TaVGe4 (Pmc2_1): adjusting strain along [001] under uniaxial stress to reach a required density

Problem: determine the strain along [001] under uniaxial stress that gives TaVGe4 (Pmc2_1) a density of 9.09 g/cm³ ± 0.01 g/cm³. Method: PBEsol, as run in GPAW 26.7.0. For this question, the available settings are -1, 0, +1 and +2 % only.

A first calculation at 0 % gives 9.13 g/cm³. The value so far is too high. Since stretching a crystal usually lowers its density, the next setting is +1 %, which gives 9.10 g/cm³. This agrees with the target of 9.09 g/cm³ to within the tolerance, which ends the search after two runs.